The aim is to find, among 15 crystals that contain sulfur, one with a minimum direct gap of 1.09 eV within 0.08 eV. Candidates are calculated one after the other with PBE in Quantum ESPRESSO 7.5. Structural relaxation was done separately, with PBEsol, before these calculations. The mean atomic mass of each candidate is already known and is listed below.

| candidate | structure | mean atomic mass (u) |
|---|---|---|
| Pb8Se5S3 | P2/m | 134 |
| NaIn5S8 | F-43m | 61 |
| MgS | NiAs type | 28 |
| Cd2SeS | P6_3mc | 84 |
| ZnS | zinc blende | 49 |
| InAgTeS | I2_12_12_1 | 96 |
| Zn2TeS | P3m1 | 73 |
| CdBiS2Cl | Pnma | 84 |
| Cd4Hg2SeS5 | P3m1 | 91 |
| Ga2Cu2SeS3 | C2 | 55 |
| Al2CS | P3m1 | 25 |
| Ag5PS4I2 | Amm2 | 79 |
| In4SeS3 | Pm | 79 |
| Pb5TeSe2S2 | I4mm | 139 |
| TiCu4S4 | I-42m | 48 |

Since earlier results for crystals that contain sulfur mostly pair a higher mean atomic mass with a smaller minimum direct gap, the candidates are chosen accordingly. A first calculation for InAgTeS gives 0.23 eV. The result falls short of the target. The next candidate therefore has a lower mean atomic mass: Zn2TeS (73 u), which gives 0.34 eV. Being below the target, this calls for a lower mean atomic mass. ZnS, at 49 u, gives 2.22 eV. A straight line through the last two results puts the target at a mean atomic mass of about 63 u. Of the remaining candidates, NaIn5S8 comes nearest (61 u) and gives 0.51 eV. A linear estimate from the last two results places the target near a mean atomic mass of 57 u. The closest remaining candidate is Ga2Cu2SeS3, at 55 u, with 0.59 eV. After five runs, the search was closed without finding the sought crystal. The results indicate that a match requires mean atomic mass from 49 u to 55 u. None of the candidates not yet computed lies within these bounds. The best result was 0.59 eV, obtained for Ga2Cu2SeS3.